# Finding the biaxial strain in the (001) plane that gives BAs (zinc blende) a target mean nearest-neighbour distance

The task is to find the biaxial strain in the (001) plane at which BAs (zinc blende) has a mean nearest-neighbour distance of 2.059 Å, within 0.001 Å. Calculations with PBE in GPAW provide the answer. You can run the calculation only at -2.4, -1.6, -0.8 and 0 %.

At -1.6 %, the first calculation yields 2.067 Å. The current value is too high. From physics we know that stretching a crystal usually moves its atoms apart, so -2.4 % is the sensible next choice. It yields 2.059 Å. With this result the search is complete.